The aim is the biaxial strain in the (0001) plane at which BN (wurtzite) has a band gap of 9.4 eV, to within 0.1 eV. Calculations use GFN1-xTB in tblite 0.8.0. The choice is limited to 0, +1, +2 and +3 %, since calculations are possible at these settings and at no others.

The search begins at 0 %, with a result of 9.7 eV. The search began at the limit of the available settings, and the result there was too high. With only one direction left open, the next run took +1 % and returned 9.4 eV. That result is within the tolerance, and the search stops after two runs.